At which biaxial strain in the (001) plane does the density of ZrTi2MoC4 (C2/m) come to 6.406 g/cm³, within 0.007 g/cm³? This is determined by calculations with PET-MAD-S 1.6 in UPET. Runs can only be made at the following settings: -1.5, -1, -0.5 and 0 %.

The initial calculation is made at 0 % and returns 6.314 g/cm³. The result so far is too low, and stretching a crystal usually lowers its density. On that basis the search continues with -0.5 %, which returns 6.358 g/cm³. A straight line through the last two runs reaches the target at about -1.05 %. The nearest available setting, -1 %, gives 6.403 g/cm³. This agrees with the target within tolerance, which ends the search.